**Screening crystals of space group R-3m for a target density**

Target: a density of 11.429 g/cm³, within 0.300 g/cm³, among 12 crystals of space group R-3m. Each candidate is calculated in turn with MACE-MPA-0 in MACE. The table lists the known mean atomic mass of every candidate.

```
candidate,mean atomic mass (u)
Hf5B4N,95
HgPb3Se4,142
Mg2ZnPt3,117
BaSi2,64
Zr3VC2N2,47
Co2Au3,142
Zn2AlGa3O8,35
KSbO2,48
Al3Cu,36
BaMgS2,56
LiPrTl2,139
Nb2CN,53
```

In crystals of space group R-3m, earlier results link a higher mean atomic mass mostly to a higher density. This trend guides which candidate comes next. The search begins with Zr3VC2N2, at 6.726 g/cm³. To raise the result, Hf5B4N is chosen for its higher mean atomic mass of 95 u. It gives 11.452 g/cm³. This is within tolerance of the target, 11.429 g/cm³, so this crystal is the one sought. The search took two runs.